The pressure at which the density of AlB3N4 (Imm2) reaches 2.603 g/cm³, within 0.010 g/cm³, is sought here by calculations with PET-OMAD-S+D3(BJ) in UPET. The settings considered here are restricted to 0, 1, 2 and 4 GPa.

The search is begun at 0 GPa, where 2.351 g/cm³ is found. It is known that pressure raises the density. With the current value too low, the calculation was therefore repeated at 2 GPa, which yielded 2.511 g/cm³. A linear estimate from the last two runs places the target near 3.1 GPa. The closest setting available is 4 GPa, and it yields 2.607 g/cm³. This lies within the tolerance, and the search was concluded after three runs.